This search looks for the biaxial strain in the (001) plane that gives Sr2TiSnO6 (I4/m) a mean nearest-neighbour distance of 2.120 Å. The tolerance is 0.001 Å. Each run uses optB88-vdW in SIESTA 5.4.2. Settings are fixed in advance. They are -2.4, -1.2, 0, +1.2 and +2.4 %, and runs are possible at these only.

A first calculation at 0 % gives 2.112 Å. So far the result is too low. Since stretching a crystal usually moves its atoms apart, the search moves to +1.2 %. That run gives 2.118 Å. Right direction, too small a step. The search continues at +2.4 %. It gives 2.124 Å. The target, 2.120 Å, sits between two neighbouring settings. These are +1.2 % and +2.4 %. Each result is outside the tolerance. +1.2 % gives the nearer value, 2.118 Å. Interpolating between them gives roughly +1.6 %.

The table lists all runs described above. They appear in the order they were made.

| strain (%) | mean nearest-neighbour distance (Å) |
|---|---|
| 0 | 2.112 |
| 1.2 | 2.118 |
| 2.4 | 2.124 |